Which of 11 crystals of space group P3m1 has a mean nearest-neighbour distance of 2.444 Å, within 0.030 Å? The mean nearest-neighbour distance is calculated with PBEsol in GPAW, one candidate at a time. Known values of mean atomic mass for the candidates are listed below.

```
candidate   mean atomic mass (u)
TiAl2Pt                       74
Si7C5                         21
ScInO3                        42
La2LuY3O9                     58
ZnSiP2                        39
HfMo2SiC4                     56
NbSi4Ge2C3                    39
MgHg2Te2S                    119
NiRu2SiGe2                    72
In5AgAu6                     155
Si3C5                         18
```

The choice is guided by earlier results for crystals of space group P3m1. In these, a higher mean atomic mass mostly accompanies a larger mean nearest-neighbour distance.

Starting with NbSi4Ge2C3, the result is 2.084 Å. A value below the target calls for a higher mean atomic mass. The choice is TiAl2Pt, whose mean atomic mass is 74 u, and its result is 2.683 Å. Joining the last two results by a straight line gives a mean atomic mass of about 60 u for the target. La2LuY3O9, whose mean atomic mass is 58 u, is the nearest remaining choice and gives 2.300 Å. To raise the value, a candidate with a higher mean atomic mass is taken: NiRu2SiGe2, at 72 u. The result is 2.499 Å. No crystal was found. The mean atomic mass sought lies between 58 u and 72 u, according to the results obtained and the rule that directed the search. There is no untried candidate within these bounds. Of the crystals computed in four runs, NiRu2SiGe2 came closest, with 2.499 Å.